Which biaxial strain in the (001) plane gives BaCuTe2 (P4/nmm) the volume per atom we want

The question here is at which biaxial strain in the (001) plane the volume per atom of BaCuTe2 (P4/nmm) reaches 31.31 Å³, within 0.03 Å³. We answer it with r2SCAN calculations in the unnamed plane-wave code. Only a fixed set of settings is available for runs, namely -0.5, 0, +0.5 and +1 %.

At 0 %, the first calculation gives 31.08 Å³. The value so far is too low. Since stretching a crystal usually gives it more volume, the next setting to try is +0.5 %, and it gives 31.29 Å³. With that, the result is inside the tolerance and no further runs are needed.